# Search among crystals of space group Amm2 for a target density

Among 13 crystals of space group Amm2, one with a density of 10.32 g/cm³, within 0.30 g/cm³, was sought. Candidates were calculated one after another with PBEsol in SIESTA. For all candidates, the mean atomic mass was known beforehand:

| candidate | mean atomic mass (u) |
|---|---|
| ScNbGe2O6 | 37.9 |
| NiCu4Au3Sn4 | 114.9 |
| ZnCdCu4Ge2Se8 | 75.6 |
| Co2Cu3AgSn2 | 81.7 |
| Cu5AuSn2 | 94.0 |
| W3MoO12 | 52.5 |
| Cu4AgAu3Sn4 | 119.0 |
| Zr2TiMoN2 | 59.0 |
| PtRu2W | 145.3 |
| AlGa3Sb2P2 | 67.7 |
| TaVS5 | 56.0 |
| TiPdSi4 | 44.4 |
| Mg6AgSb | 46.9 |

Among crystals of space group Amm2, a higher mean atomic mass had mostly gone with a higher density in earlier results. The search used this as a guide, within crystals of space group Amm2 only.

The search began with TaVS5, which gave 4.01 g/cm³.

Since the value fell short of the target, NiCu4Au3Sn4 was chosen for its higher mean atomic mass of 114.9 u. Its result was 11.13 g/cm³.

Since the value exceeded the target, Co2Cu3AgSn2 was chosen for its lower mean atomic mass of 81.7 u. Its result was 9.71 g/cm³.

A straight line through the last two results put the target at a mean atomic mass of about 96.0 u. Of the remaining candidates, Cu5AuSn2 came nearest (94.0 u) and gave 10.44 g/cm³.

The match was found here, after four runs.